## Selecting from crystals of three elements by minimum direct gap

The task is to find which of 12 crystals of three elements has a minimum direct gap of 1.3 eV, within 0.2 eV. The minimum direct gap is calculated for one candidate at a time, with PBE0 in VASP 6.6.1. The calculations use crystal structures that had already been relaxed with another method, PBEsol.

What we know beforehand is the mean atomic mass of every candidate, listed here:

```
candidate,structure,mean atomic mass (u)
Hf3SiO8,Cmmm,58
GaIn2Sb3,I-4m2,111
ScInO3,R3c,42
Sc2GaN3,P-3m1,34
W2MoSi6,C222,70
GaAl3N4,P-43m,26
Cs2NiF6,Fm-3m,49
Ga5SbAs4,R3m,77
YSc5N6,P4/mmm,33
GeSiC2,P3m1,31
CsIF2,R-3m,74
Si3Ge2Sn,Imm2,58
```

For crystals of three elements, earlier results indicate that the mean atomic mass and the minimum direct gap mostly move in opposite directions, with a higher mean atomic mass going with a smaller minimum direct gap. We let this guide the search.

The first candidate is Sc2GaN3, whose minimum direct gap comes out at 3.9 eV.

The result is too high, so we pick CsIF2, which has a higher mean atomic mass of 74 u. Its calculation gives 4.9 eV.

With CsIF2, the value moved away from the target instead of towards it, which shows that the mean atomic mass is not the only factor. We continue the search. Since the result is above the target, we turn to a crystal with a higher mean atomic mass, namely GaIn2Sb3 (111 u). It gives 0.9 eV.

The result is too low, so we pick Ga5SbAs4, which has a lower mean atomic mass of 77 u. Its calculation gives 1.2 eV.

We have therefore found the crystal in question and can stop here.